# Finding the biaxial strain in the (110) plane for a target minimum direct gap in KNbO3 (cubic perovskite)

We look for the biaxial strain in the (110) plane at which KNbO3 (cubic perovskite) has a minimum direct gap of 2.19 eV. A deviation of up to 0.01 eV is accepted. The calculations use PBE in Quantum ESPRESSO. Calculations are available only at -2.25, -1.5, -0.75 and 0 %.

The first setting tried is -1.5 %. The calculation gives 2.14 eV. This is too low. With one run, the right direction is unknown. The second run uses -0.75 %. Its result is 2.17 eV. A linear estimate from the last two runs puts the target near -0.25 %. The closest setting that can be used is 0 %. The run there gives 2.19 eV. This is within the tolerance of the target. The search stops here.